Finding a crystal with a given defect formation energy among silicon vacancies

Which of 15 silicon vacancies has a defect formation energy of 1.994 eV, within 0.200 eV? To answer this, r2SCAN calculations are run in VASP 6.6.1 on one candidate after another. The outward shift of the neighbours of each candidate, known from earlier calculations, is listed in the table below.

```json
[
  {"candidate": "Si2GeSn", "crystal structure": "P-4m2", "defect": "Si vacancy, cell of 31 atoms", "mean outward shift of neighbours (Å)": -0.20},
  {"candidate": "W3MoSi7Ge", "crystal structure": "Pm", "defect": "Si vacancy (site 2 of 7), cell of 23 atoms", "mean outward shift of neighbours (Å)": -0.02},
  {"candidate": "Si4GeC", "crystal structure": "P3m1", "defect": "Si vacancy (site 4 of 4), cell of 23 atoms", "mean outward shift of neighbours (Å)": -0.19},
  {"candidate": "SrCaSi", "crystal structure": "Pnma", "defect": "Si vacancy, cell of 23 atoms", "mean outward shift of neighbours (Å)": 0.06},
  {"candidate": "HfTi2Si3C6", "crystal structure": "P31m", "defect": "Si vacancy, cell of 35 atoms", "mean outward shift of neighbours (Å)": 0.30},
  {"candidate": "Ti3IrSi4", "crystal structure": "Pm", "defect": "Si vacancy (site 4 of 4), cell of 31 atoms", "mean outward shift of neighbours (Å)": -0.03},
  {"candidate": "TaSi2", "crystal structure": "P6_222", "defect": "Si vacancy, cell of 26 atoms", "mean outward shift of neighbours (Å)": -0.03},
  {"candidate": "SiGe5", "crystal structure": "P-3m1", "defect": "Si vacancy, cell of 35 atoms", "mean outward shift of neighbours (Å)": -0.22},
  {"candidate": "Cr3Si", "crystal structure": "Pm-3n", "defect": "Si vacancy, cell of 31 atoms", "mean outward shift of neighbours (Å)": -0.06},
  {"candidate": "Si15Ge", "crystal structure": "Amm2", "defect": "Si vacancy (site 3 of 11), cell of 31 atoms", "mean outward shift of neighbours (Å)": -0.03},
  {"candidate": "Co4Si3Ge", "crystal structure": "R3", "defect": "Si vacancy, cell of 31 atoms", "mean outward shift of neighbours (Å)": -0.01},
  {"candidate": "SnSiO4", "crystal structure": "Cmmm", "defect": "Si vacancy, cell of 23 atoms", "mean outward shift of neighbours (Å)": 0.21},
  {"candidate": "Ti5Si3", "crystal structure": "P6_3/mcm", "defect": "Si vacancy, cell of 31 atoms", "mean outward shift of neighbours (Å)": 0.00},
  {"candidate": "HfTiTa2Si8", "crystal structure": "Pm", "defect": "Si vacancy (site 5 of 8), cell of 23 atoms", "mean outward shift of neighbours (Å)": -0.08},
  {"candidate": "Si5Sn3", "crystal structure": "Cmm2", "defect": "Si vacancy (site 3 of 3), cell of 31 atoms", "mean outward shift of neighbours (Å)": -0.18}
]
```

Earlier results for silicon vacancies indicate that a larger outward shift of the neighbours mostly goes together with a higher defect formation energy. The choice of candidates was based on this. The first candidate is the Si vacancy in HfTiTa2Si8, and its defect formation energy comes out as −0.479 eV. Since the result lies below the target, the next candidate should have a larger outward shift of the neighbours. This is the Si vacancy in Co4Si3Ge, with −0.01 Å, and its calculation gives 1.880 eV. This crystal therefore meets the target of 1.994 eV, and no further candidates need to be examined.